Using r2SCAN+SOC in the unnamed plane-wave code, we calculate the work function of candidates from a set of 9 films that contain silicon, one at a time, until one lies within 0.040 eV of 3.885 eV.

Earlier calculations give the mean nearest-neighbour distance for each of the candidates, as listed below.

| candidate | crystal structure | film | mean nearest-neighbour distance (Å) |
|---|---|---|---|
| Ti2CoReSi2(10-10) | – | 8 Å, Co at the surface | 2.405 |
| TiRu2Si(110) | Heusler | 6.3 Å | 2.524 |
| TiReSi(10-10) | – | 8 Å, Re at the surface | 2.480 |
| Ti2ReMoSi2(10-10) | – | 8 Å, Mo at the surface | 2.481 |
| Si6GeC(11-20) | R3m | 7.4 Å | 2.162 |
| YCu2Si2(100) | I4/mmm | 5.9 Å | 2.462 |
| Zr2WSi2(100) | P4/mbm | 10.0 Å | 2.578 |
| PdPtSi2(010) | Pmc2_1 | 12.0 Å | 2.395 |
| BaSi2(10-11) | P6/mmm | 17.3 Å | 2.704 |

For films that contain silicon, earlier results suggest that the mean nearest-neighbour distance and the work function move in opposite directions: a larger mean nearest-neighbour distance mostly means a smaller work function. The choice of candidate follows this rule. Our first candidate, BaSi2(10-11), gives a work function of 3.074 eV. Since the result is too low, the next candidate should have a smaller mean nearest-neighbour distance. We take Ti2ReMoSi2(10-10) (2.481 Å) and get 4.460 eV. The last two results give a linear estimate of about 2.574 Å for the mean nearest-neighbour distance. Of the crystals still left, Zr2WSi2(100) is closest at 2.578 Å. Its result is 3.889 eV. That matches the target within the tolerance, and the search ends with this crystal.